This record addresses the following question: at which biaxial strain in the (001) plane does the in-plane stress of GeO2 (rutile) reach -8.047 GPa, within 0.800 GPa? The answer is determined by calculations with PBEsol in GPAW 26.7.0. Results exist for the settings -2, -1, +1 and +2 % only. Intermediate settings were not computed.

The search begins at +2 %, where the result is 6.712 GPa.

As more stretching needs more tensile stress, and the value obtained so far was too high, the search continued with -1 %. The result was -4.051 GPa.

From the last two points, a linear estimate puts the target at roughly -2.1 %. The nearest setting is -2 %, where the result is -8.517 GPa.

With this result the target of -8.047 GPa is met within the tolerance, and the search ends.

The table below summarises the runs described above, listed in the sequence in which they were made.

| strain (%) | in-plane stress (GPa) |
|---|---|
| 2 | 6.712 |
| -1 | -4.051 |
| -2 | -8.517 |